**Finding the pressure that gives B2CS (R3m) a prescribed volume per atom**

For B2CS (R3m), the volume per atom depends on the pressure. The aim is to find the setting that gives 8.866 Å³ within a tolerance of 0.010 Å³, and PET-OMat-S calculations in UPET are used for this. The settings at which a calculation may be performed are restricted to 0, 1.5, 3 and 4.5 GPa.

The first run, at 0 GPa, gives 9.080 Å³. It is known that pressure lowers the volume per atom. With the current value too high, the setting is therefore moved to 1.5 GPa, and 8.989 Å³ is obtained. A straight line through the last two runs reaches the target at about 3.5 GPa. The nearest available setting is 3 GPa, which gives 8.892 Å³. As the previous step was correct in direction but short of the target, the next run is made at 4.5 GPa, giving 8.827 Å³. Between 3 GPa and 4.5 GPa, which are neighbours among the available settings, the result passes through 8.866 Å³. Neither value is within the tolerance, however. The setting 3 GPa comes closest, giving 8.892 Å³. If a straight line is drawn between the two results, the target is met at about 3.6 GPa.